The question is which biaxial strain in the (0001) plane brings the density of MgGeN2 (P3m1) to 4.303 g/cm³, within 0.007 g/cm³. Each run uses PET-MAD-S 1.6 in UPET 0.3.1. Available settings for runs: -1, -0.5, 0, +0.5 and +1 %, and none in between.

The first run, at 0 %, gives 4.339 g/cm³. The value so far is too high. Since stretching a crystal usually lowers its density, the next run uses +1 %, which gives 4.268 g/cm³. The last two runs, joined by a straight line, point to about +0.51 %. +0.5 % is the closest available and gives 4.303 g/cm³. The result lies within tolerance, and the search is complete after three runs.